At which strain along [001] under uniaxial stress does the mean nearest-neighbour distance of GaInAsP (Cm) reach 2.4807 Å, within 0.0005 Å? We answered this with calculations using MACE-MPA-0 in MACE 0.3.16. Calculations are available only at 0, +1, +2 and +3 %, so the answer is limited to these settings.

Starting at 0 %, we obtain 2.4736 Å. So far the result is too low. Because stretching a crystal usually moves its atoms apart, the search continued with +1 % and obtained 2.4769 Å. The last two runs, joined by a straight line, suggest roughly +2.2 %, and the nearest setting we could use, +2 %, yields 2.4804 Å. The result falls within the tolerance, so no further runs are needed. In total the search took three runs.

A complete list of these runs, in the order in which they were made, is given in the table that follows.

| strain (%) | mean nearest-neighbour distance (Å) |
|---|---|
| 0 | 2.4736 |
| 1 | 2.4769 |
| 2 | 2.4804 |